This entry determines the strain along [0001] under uniaxial stress at which the volume per atom of Pb8TeSeS6 (R-3m) reaches 27.435 Å³, within 0.007 Å³, using SCAN calculations in VASP. The data cover the settings -1.5, -1, -0.5 and 0 % and no others.

The first run, at 0 %, gives 27.524 Å³. The value so far is too high. Since stretching a crystal usually gives it more volume, the next setting is -1 %, on the side this points to. It gives 27.433 Å³. With that, the result lies within the tolerance, and the search stops after two runs. By interpolation, the setting for exactly 27.435 Å³ is about -0.978 %.